Finding the biaxial strain in the (10-10) plane at which SiC (P3m1) reaches a target strain normal to the plane

The task is to find the biaxial strain in the (10-10) plane at which SiC (P3m1) has a strain normal to the plane of -0.83 %, to within 0.10 %. Each run uses PBE in VASP 6.6.1. Runs can only be done at -3, -1.5, +1.5 and +3 %. Nothing in between is available.

At -1.5 %, the first calculation yields 0.50 %. The value so far is too high. Since a crystal that is stretched in a plane usually gets thinner across it, the next run moves to +3 %, which gives -0.87 %. That is close enough to the target of -0.83 %, so the search stops here after two runs. Between the runs, interpolation gives about +2.87 % as the point of exactly -0.83 %.